Selecting from nickel-doped crystals by maximum gap near the Fermi level

Which of 11 nickel-doped crystals has a maximum gap near the Fermi level of 1.091 eV, within 0.080 eV? We answer this one candidate at a time. Each calculation uses r2SCAN in the unnamed plane-wave code.

Each candidate's change in volume per atom was calculated before. The values are listed here.

```
candidate  crystal structure                      defect  change in volume (%)
ZnAlInO4                Imma  Ni-doped, cell of 28 atoms                -3.590
ZnSnP2                 I-42d  Ni-doped, cell of 40 atoms                -2.300
BaTiO3                  Amm2  Ni-doped, cell of 40 atoms                -1.401
LiSiBO4                  I-4  Ni-doped, cell of 35 atoms                 4.891
La3Au3Bi4              I-43d  Ni-doped, cell of 40 atoms                -0.945
CrFeO3                   R-3  Ni-doped, cell of 40 atoms                -0.592
LiNbO3                   R3c  Ni-doped, cell of 40 atoms                 0.287
LiTaO3                   R3c  Ni-doped, cell of 40 atoms                -2.204
GaInTe2               I4/mcm  Ni-doped, cell of 32 atoms                -3.190
GaN                 wurtzite  Ni-doped, cell of 36 atoms                -0.160
GeO2                    Pbcn  Ni-doped, cell of 24 atoms                -0.676
```

We limit the rule to nickel-doped crystals. For these, earlier results show that a larger change in volume per atom mostly means a larger maximum gap near the Fermi level. The next candidate is chosen accordingly.

The first candidate is Ni-doped ZnSnP2. Its maximum gap near the Fermi level comes out as 0.700 eV. Too low. The next candidate needs a larger change in volume per atom. We take Ni-doped BaTiO3, at -1.401 %. The result is 1.032 eV. This crystal is the one we were looking for. The search ends.